## Films that contain vanadium screened for surface energy

The search looks among 8 films that contain vanadium for one with a surface energy of 2.7 J/m² ± 0.1 J/m². Candidates are calculated one by one with PET-OMat-S+D3(BJ) in UPET. Values of mean nearest-neighbour distance from earlier calculations are available for all candidates and are shown in the following table.

<table>
<tr><th>candidate</th><th>crystal structure</th><th>film</th><th>mean nearest-neighbour distance (Å)</th></tr>
<tr><td>BiVO4(100)</td><td>I4_1/amd</td><td>11.0 Å</td><td>1.837</td></tr>
<tr><td>V2O5(010)</td><td>Pmmn</td><td>17.3 Å</td><td>1.723</td></tr>
<tr><td>VCrO4(110)</td><td>Cmcm</td><td>4.6 Å</td><td>1.822</td></tr>
<tr><td>HfVO4(001)</td><td>P2_1</td><td>9.9 Å</td><td>1.978</td></tr>
<tr><td>TaVO5(010)</td><td>P2_1/m</td><td>7.4 Å</td><td>1.795</td></tr>
<tr><td>NbVO5(010)</td><td>Cm</td><td>9.3 Å</td><td>1.767</td></tr>
<tr><td>Na3VO4(100)</td><td>I-42m</td><td>10.0 Å</td><td>1.927</td></tr>
<tr><td>MgVO3(010)</td><td>Cmcm</td><td>10.1 Å</td><td>1.845</td></tr>
</table>

Among films that contain vanadium, a larger mean nearest-neighbour distance has mostly gone with a higher surface energy in earlier results, and the search uses this as a guide.

First, V2O5(010) is calculated. Its surface energy is 0.8 J/m².

Below target, so the search moves to Na3VO4(100), with a larger mean nearest-neighbour distance (1.927 Å), and obtains 1.0 J/m².

To bring the value up, HfVO4(001) is chosen for its larger mean nearest-neighbour distance of 1.978 Å. It yields 2.7 J/m².

This value matches the target of 2.7 J/m² within the tolerance, so the search ends with this crystal.